At what biaxial strain in the (001) plane does Zr2Ti2NbN5 (C2/m) arrive at a volume per atom of 10.727 Å³, give or take 0.020 Å³? The search below answers this with rev-vdW-DF2 calculations in CP2K. Runs are available at -3, -2, -1 and 0 % and at no other settings.

At 0 %, the opening run comes out at 10.868 Å³. It is known that stretching a crystal usually gives it more volume. Since the value found so far is too high, the search shifts accordingly to −1 %, where the result is 10.724 Å³.

This is within the tolerance of the target value, so no further runs are needed. An interpolation between the runs puts the point of exactly 10.727 Å³ at roughly −0.98 %.